Among 15 crystals that contain aluminium, one with an effective hole mass of 0.83 mₑ to within 0.04 mₑ is sought. Candidates are calculated one after another, using LDA in CP2K.

Values of band gap for the candidates, as obtained in earlier calculations, are collected below.

| candidate | structure | band gap (eV) |
|---|---|---|
| AlGa2Sb3 | Imm2 | 0.6 |
| Al2GaBN4 | Pm | 4.0 |
| ScAlO3 | R3c | 4.7 |
| Sc2AlGaN4 | Cm | 0.9 |
| ScAl2InS6 | Cm | 1.4 |
| Al3GaSb2As2 | Pm | 0.4 |
| AlInP2 | R3m | 1.2 |
| ScAlN2 | P4/mmm | 0.5 |
| Al2GaInSb4 | Cm | 0.5 |
| YAlN2 | C2/m | 0.7 |
| ScAlGaInN4 | Cm | 1.8 |
| InAlN2 | Pca2_1 | 1.7 |
| Y2AlInN4 | P2/m | 1.4 |
| Al3InP4 | P-4m2 | 1.4 |
| AlGaInP3 | Imm2 | 1.4 |

The selection relies on a trend seen in earlier results for crystals that contain aluminium: a larger band gap mostly accompanies a larger effective hole mass.

The first candidate is Al2GaInSb4, with a calculated effective hole mass of 0.11 mₑ. As the result lies below the target, Al2GaBN4 is chosen next for its larger band gap of 4.0 eV. It yields 0.71 mₑ. A straight line through the last two results places the target at a band gap of about 4.7 eV. Of the remaining candidates, ScAlO3 comes closest, at 4.7 eV, and gives 1.08 mₑ. The band gap of the wanted crystal is expected to lie between 4.0 eV and 4.7 eV, according to the results to date and the rule that guided the search. No untried candidate falls within these bounds, so the search ends here. The closest value, 0.71 mₑ, was obtained for Al2GaBN4.